Target for this search: an ionisation energy of 5.8 eV, within 0.2 eV, among 12 films with (001) faces. The candidates are calculated one by one with LDA in SIESTA 5.4.2. The structures used here are those obtained from a relaxation with PBE.

The candidates and their band gap, as obtained in earlier calculations, are as follows.

```
candidate       crystal structure                    film  band gap (eV)
NbNO(001)                  P2_1/c                  10.3 Å          1.530
ScAlN2(001)                     –  9 Å, Al at the surface          0.407
CaSnO3(001)                  Pnma                   5.6 Å          1.758
SnS2(001)                   Fd-3m                   7.9 Å          0.787
YNbO4(001)                   P2/c                   8.0 Å          3.461
Al4SiO8(001)                 C2/m                  22.3 Å          2.470
Li2InCuP2(001)                  –  7 Å, Li at the surface          0.630
Na2InCuP2(001)                  –  7 Å, Na at the surface          0.172
CdAs(001)                    Pbca                  12.3 Å          0.362
ZrSiO4(001)                I4_1/a                   5.3 Å          3.920
Ba2MnO3(001)                 C2/c                  19.0 Å          0.559
Ag2SO4(001)                  Fddd                   6.1 Å          1.680
```

For films with (001) faces, previous results indicate that the ionisation energy is mostly higher when the band gap is larger. This is used to order the candidates.

First, Ag2SO4(001) was calculated, giving 6.8 eV. The value lies above the target. The next calculation was for SnS2(001), which has a smaller band gap (0.787 eV), and the result was 6.1 eV. The straight line through the two latest results met the target at a band gap of about 0.404 eV, and ScAlN2(001), at 0.407 eV, was the nearest candidate left. It gave 5.7 eV. The result matches the target of 5.8 eV, so this is the crystal that was looked for. The search took three runs.